Which of 13 crystals that contain tellurium has a maximum atomic spin moment of 4.15 μB, within 0.10 μB? I calculated the maximum atomic spin moment with PBE+U in VASP, one candidate at a time. The table below lists the volume per atom for every candidate, taken from earlier calculations.

\begin{tabular}{lrr}
\hline
candidate & structure & volume per atom (Å³) \\
\hline
Li2Fe2TeO6 & C2/m & 11.53 \\
MnCdTe2 & Cm & 35.00 \\
Li4CoTeO6 & C2 & 9.62 \\
Mn2Te3O8 & C2/c & 16.56 \\
CsFeTe2O6 & P6\_3mc & 19.20 \\
Na3Fe3TeO8 & C2/m & 12.60 \\
GdTeF & Pnma & 26.41 \\
Sr2CoTeO6 & P2\_1/c & 13.03 \\
K2CoTe2O6 & C2/m & 17.31 \\
NiTeO3 & Pnma & 11.96 \\
Li4NiTeO6 & C2 & 9.45 \\
Sr4Fe6TeO16 & Fmm2 & 18.85 \\
CoTeO4 & P2\_1/c & 11.59 \\
\hline
\end{tabular}

To pick the next candidate, I leaned on a pattern seen in earlier results for crystals that contain tellurium: where the volume per atom is larger, the maximum atomic spin moment is mostly larger as well.

I began with CoTeO4 and got 2.72 μB. The result is below the target, so I picked Sr4Fe6TeO16, whose volume per atom is larger at 18.85 Å³. It gives 4.20 μB. This crystal fits the target of 4.15 μB, and I stopped there after two runs.